To find which of 9 potassium-doped crystals that contain oxygen has a change in volume per atom of −0.35 % within 0.06 %, I calculated the candidates one by one using VASP at the PBE level. The table below lists the distance to the site's neighbours of each candidate, taken from earlier calculations.

| candidate | crystal structure | defect | mean distance to neighbours (Å) |
|---|---|---|---|
| BaSnO3 | cubic perovskite | K-doped, cell of 40 atoms | 3.0155 |
| BaTiO3 | R3m | K-doped, −1% biaxial strain in the (0001) plane, cell of 35 atoms | 2.8808 |
| NaLiTaNbO6 | R3 | K-doped, cell of 40 atoms | 2.6270 |
| SrHfO3 | Imma | K-doped, cell of 30 atoms | 2.8529 |
| CsOs2O6 | Fd-3m | K-doped, cell of 36 atoms | 3.1398 |
| Sr2ZrHfO6 | I4/m | K-doped, cell of 40 atoms | 2.9162 |
| Ba2TiNbO6 | P4/mmm | K-doped, cell of 30 atoms | 2.8985 |
| Sr2HfTiO6 | I4/m | K-doped, cell of 30 atoms | 2.9014 |
| Sr2ZrSnO6 | I4/m | K-doped, cell of 30 atoms | 2.8712 |

For potassium-doped crystals that contain oxygen, earlier results indicate that the change in volume per atom is mostly smaller where the distance to the site's neighbours is larger. I chose the candidates accordingly.

1. A first calculation for K-doped Sr2ZrHfO6 gave 0.67 %.
2. To bring the value down, I chose K-doped BaSnO3, whose distance to the site's neighbours is larger at 3.0155 Å. Its result was −0.20 %.
3. The value was too high. K-doped CsOs2O6 has a larger distance to the site's neighbours (3.1398 Å) and gave −0.68 %.

The search ended without a match. From the results so far and the rule that guided the search, the wanted crystal should have a distance to the site's neighbours between 3.0155 Å and 3.1398 Å, yet none of the untried candidates falls in that range. The closest result was that of K-doped BaSnO3, at −0.20 %.